### The Debye temperature across crystals that contain cobalt: a search for a set value

The task is to find which of 8 crystals that contain cobalt has a Debye temperature of 364 K, within 10 K. The Debye temperature is calculated for one candidate at a time with MACE-MPA-0 in MACE.

For each candidate, the volume per atom from earlier calculations is given in the following table.

```json
[
  {"candidate": "AlCo (CsCl type)", "volume per atom (Å³)": 11.58},
  {"candidate": "Ga12Co3Ir (Amm2)", "volume per atom (Å³)": 16.25},
  {"candidate": "Co3CuAg2 (P3m1)", "volume per atom (Å³)": 13.70},
  {"candidate": "TaVCo6 (Cmmm)", "volume per atom (Å³)": 11.80},
  {"candidate": "CoNiPdPt (P2/m)", "volume per atom (Å³)": 13.59},
  {"candidate": "AlCoAg (I4mm)", "volume per atom (Å³)": 14.05},
  {"candidate": "Fe3CoB4 (Pm)", "volume per atom (Å³)": 7.76},
  {"candidate": "CoNi3Pd2 (Amm2)", "volume per atom (Å³)": 12.57}
]
```

Within crystals that contain cobalt, earlier results associate a larger volume per atom mostly with a lower Debye temperature, which guides the choice. The search begins with Ga12Co3Ir, which gives 338 K. With the value too low, the next choice is AlCoAg, whose volume per atom of 14.05 Å³ is smaller. The calculation gives 357 K. With this result the target of 364 K is met within the tolerance, and the search among the crystals ends here.